To find which of 12 crystals that contain boron reaches a maximum zone-centre phonon frequency without LO shift of 632.32 cm⁻¹ (within 30.00 cm⁻¹), candidates were run one by one with PET-MAD-S 1.6 in UPET. The mean atomic mass of every candidate is already known and is listed below.

| candidate | structure | mean atomic mass (u) |
|---|---|---|
| Sc3InB2N6 | C2 | 29.61 |
| B3P2N | P3m1 | 18.06 |
| AlB2PN2 | I-4m2 | 17.93 |
| Ga4B2As3N3 | Cm | 47.27 |
| NbVBC | P3m1 | 41.67 |
| W4BSe | I-4m2 | 137.52 |
| B5PN4 | R3m | 14.11 |
| In4B4As3P5 | Pmm2 | 55.13 |
| Al2InBAs4 | R3m | 59.91 |
| AlBSbN | P3m1 | 43.39 |
| AlGaBSb3 | P3m1 | 78.80 |
| GaBP2 | Ima2 | 35.62 |

Earlier results for crystals that contain boron show that those with a higher mean atomic mass mostly have a lower maximum zone-centre phonon frequency without LO shift. This guides the choice of candidates.

1. The first candidate is B3P2N, and its maximum zone-centre phonon frequency without LO shift comes out as 1017.53 cm⁻¹.
2. With the result too high, the search moves to In4B4As3P5, whose mean atomic mass is 55.13 u, a higher value. It yields 648.00 cm⁻¹.

Target of 632.32 cm⁻¹ met. This crystal is the one the search was after.